To find the pressure that brings the minimum direct gap of ScGa3N4 (P-6m2) to 1.571 eV within 0.010 eV, a series of r2SCAN calculations was run in VASP 6.6.1. The crystal structures had previously been relaxed with PBE. Calculations are, however, available only at 0, 1.5, 3, 4.5 and 6 GPa, so the answer must be drawn from these settings alone.

We begin at 0 GPa, which gives 1.274 eV. 3 GPa is taken next, because the first run, made at the outermost setting, returned a value that was too low and so left only one direction open. The value at 3 GPa is 1.436 eV. Taking the last two results to lie on a straight line gives an estimate of about 5.5 GPa, and the run is made at the nearest available setting, 6 GPa. It gives 1.571 eV. As this is within the tolerance of the target, the search is complete, having required three runs in all.

A complete record of the runs, in the order made, is given in the table below.

| pressure (GPa) | minimum direct gap (eV) |
|---|---|
| 0 | 1.274 |
| 3 | 1.436 |
| 6 | 1.571 |